The task: find the strain along [001] under uniaxial stress at which Ba2TiSnO6 (Amm2) has a volume per atom of 13.47 Å³, give or take 0.01 Å³. Each trial is a PBEsol calculation run in the unnamed code. For this exercise, a calculation can be done at 0, +0.5, +1 and +1.5 %, but not in between or beyond these values.

At 0 %, the first calculation gives 13.42 Å³. So far the result is too low. Here it helps that stretching a crystal usually gives it more volume. Following that, we move to +0.5 %, which gives 13.47 Å³. We are within the tolerance now, and the search stops.